# TaGaAs2Br2 (Pm): setting the lattice parameter c by means of pressure

At which pressure does TaGaAs2Br2 (Pm) attain a lattice parameter c of 6.5790 Å, within a tolerance of 0.0040 Å? Calculations with PET-MAD-S 1.6+D3(BJ) in UPET are used to answer this. The set of admissible settings is restricted to 0, 0.5, 1 and 1.5 GPa.

A first calculation is carried out at 1.5 GPa. It gives 6.5017 Å.

At this stage the result is too low. It is known that pressure usually shortens the lattice parameters. The search therefore moves to 0.5 GPa, where the calculated value is 6.5505 Å.

The straight line through the two latest results crosses the target at about −0.08 GPa. Accordingly, the next run is made at 0 GPa, the closest available setting. It gives 6.5797 Å.

The deviation from 6.5790 Å is within the tolerance. The search is therefore complete after three runs.